At which biaxial strain in the (100) plane does the volume per atom of Ta2NbCN2 (Pm) come to 12.03 Å³, within 0.03 Å³? I answered this with calculations using PBE in the unnamed plane-wave code. Only -1.5, 0, +1.5 and +3 % can be used as settings.

I started at 0 %, which gives 11.79 Å³. The value so far is too low. Since stretching a crystal usually gives it more volume, I moved to +1.5 %, which gave 12.02 Å³. This falls within the tolerance, which ends the search after two runs.